The question here was which of the 10 crystals of space group C2 reaches a band gap of 5.0 eV to within 0.1 eV. I used LDA in GPAW and calculated the candidates one after the other. For the geometry of each crystal I used structures relaxed earlier with PBEsol. The candidates and their known mean atomic mass are given in the following table.

```
candidate,mean atomic mass (u)
AlGa2In3P6,58
AlGa2In3Sb6,103
Si2GeSnO8,31
AuSbP2O7,45
TaNb3Sb4,118
TeSe5,87
Ti4GeSnO12,32
ZrSi2O6,27
AlGa2In3As6,80
Al2GaInTe2Se2,81
```

I chose the next candidate based on earlier results for crystals of space group C2, where a higher mean atomic mass usually comes with a smaller band gap.

I began the search with AlGa2In3As6 and obtained 0.0 eV.

The value was too low. I therefore picked ZrSi2O6, with a lower mean atomic mass of 27 u, and got 5.0 eV.

That meets the target of 5.0 eV within the tolerance, so this is the crystal I wanted, found after two runs.